This section searches 10 crystals of space group Pm that contain chlorine for one with a band gap of 2.640 eV, within 0.090 eV, calculating one candidate at a time with PBEsol in SIESTA 5.4.2.

The table below lists the formation energy of each candidate, taken from earlier calculations.

| candidate | formation energy (eV/atom) |
|---|---|
| Li8H6BrClO6 | -1.6821 |
| BaCdC2S2N2Cl2 | -0.6807 |
| Li4H8IBr2ClO4 | -1.4193 |
| Li4H8Br3ClO4 | -1.4547 |
| Cs4ZnHgCl8 | -1.8042 |
| BaSnC2S2N2Cl2 | -0.7356 |
| Li4H8I2BrClO4 | -1.3859 |
| CsRbGe2Cl6 | -1.5927 |
| BaPbC2S2N2Cl2 | -0.7818 |
| Li4H8I3ClO4 | -1.3619 |

Since earlier results for crystals of space group Pm that contain chlorine show a smaller band gap mostly where the formation energy is higher, the candidates are chosen with this in mind. The search begins with Li4H8IBr2ClO4, which gives 4.188 eV. This is too high, so a crystal with a higher formation energy comes next: BaCdC2S2N2Cl2, whose formation energy is -0.6807 eV/atom. It gives 2.384 eV. Next is BaPbC2S2N2Cl2, with a formation energy of -0.7818 eV/atom, closest among the remaining candidates to the estimate of -0.7855 eV/atom from a straight line through the last two results. It gives 2.657 eV. The target of 2.640 eV is met within the tolerance by this crystal, and no further candidates are needed.